**Choosing among crystals that contain tellurium by band gap**

Using GPAW with revPBE+D3, we calculate the band gap of 9 crystals that contain tellurium, one at a time, looking for a value of 2.751 eV within 0.100 eV. Each crystal structure was first relaxed with PBEsol, and the calculations were then performed on the relaxed structures. For every candidate, the mean atomic mass is already known and is given in the following table.

| candidate | structure | mean atomic mass (u) |
|---|---|---|
| CdTe | P6_3mc | 120.00 |
| CdTe | zinc blende | 120.00 |
| K3NaTe2O8 | P-3m1 | 37.39 |
| HgTe | P6_3mc | 164.09 |
| K3NaTeSO8 | P3m1 | 30.57 |
| GaInTe2 | R-3m | 109.94 |
| MgTe | P6_3mc | 75.95 |
| ZnTe | P6_3mc | 96.49 |
| GaAgTe2 | R-3m | 108.20 |

Earlier results for crystals that contain tellurium show that those with a higher mean atomic mass mostly have a smaller band gap, and we use this to guide the choice. Our first candidate, GaAgTe2, gives 0.000 eV. Since the value is too low, we try K3NaTeSO8, whose mean atomic mass is lower at 30.57 u. The result is 2.700 eV. The target of 2.751 eV is met within the tolerance, so this is the crystal we wanted.